Search among crystals that contain boron for a given Young's modulus

I am looking for a crystal among 13 crystals that contain boron whose Young's modulus is 627.56 GPa, give or take 20.00 GPa. Each candidate is calculated separately with LDA in VASP. From earlier calculations I already have the volume per atom of every candidate. They are listed here.

| candidate | structure | volume per atom (Å³) |
|---|---|---|
| B2AsN | P-4m2 | 9.268 |
| AlBAsN | R3m | 12.158 |
| Al2InBSb4 | Pm | 26.743 |
| MgTiB4 | Pmmm | 8.627 |
| In2BAsP2 | Imm2 | 20.315 |
| B2PN | R3m | 8.557 |
| BN | zinc blende | 5.763 |
| Al3BSb4 | P-4m2 | 25.807 |
| AlBAs2 | R3m | 17.832 |
| KAg2BN2 | I4/mmm | 13.977 |
| Ti2VB6 | R-3m | 7.966 |
| BP | R-3m | 11.428 |
| HfB2 | P6/mmm | 9.557 |

Earlier results for crystals that contain boron show that those with a larger volume per atom mostly have a lower Young's modulus. This relation guides the choice among the candidates.

The first candidate is B2AsN, with a Young's modulus of 429.42 GPa.

The value lies below the target, which points to a smaller volume per atom. The next candidate is BN, with 5.763 Å³, and it yields 905.17 GPa.

From the last two runs, a straight line reaches the target at a volume per atom of about 7.808 Å³. I took Ti2VB6 (7.966 Å³), the nearest one left, and got 615.80 GPa.

This crystal meets the criterion, so I stopped after three runs.